Screening crystals of space group C2/m that contain nitrogen for a target density

Target: a density of 10.164 g/cm³ within 0.200 g/cm³, among 8 crystals of space group C2/m that contain nitrogen. Each candidate is calculated in turn with LDA in SIESTA.

Known mean atomic mass of each candidate:

```json
[
  {"candidate": "ZrHf3N4", "mean atomic mass (u)": 85.3},
  {"candidate": "HfTi2N3", "mean atomic mass (u)": 52.7},
  {"candidate": "ScInN2", "mean atomic mass (u)": 46.9},
  {"candidate": "YAl3N4", "mean atomic mass (u)": 28.2},
  {"candidate": "TiTaNbN3", "mean atomic mass (u)": 60.6},
  {"candidate": "Sc2AlN3", "mean atomic mass (u)": 26.5},
  {"candidate": "ZrNb3N4", "mean atomic mass (u)": 53.2},
  {"candidate": "B3SbN4", "mean atomic mass (u)": 26.3}
]
```

Among crystals of space group C2/m that contain nitrogen, those with a higher mean atomic mass have mostly had a higher density in earlier results, which guides the search.

The first candidate, ScInN2, gives 6.667 g/cm³.

Below the target, so a higher mean atomic mass is tried next. TiTaNbN3, at 60.6 u, gives 10.088 g/cm³.

Match found after two runs: this crystal meets 10.164 g/cm³ within tolerance.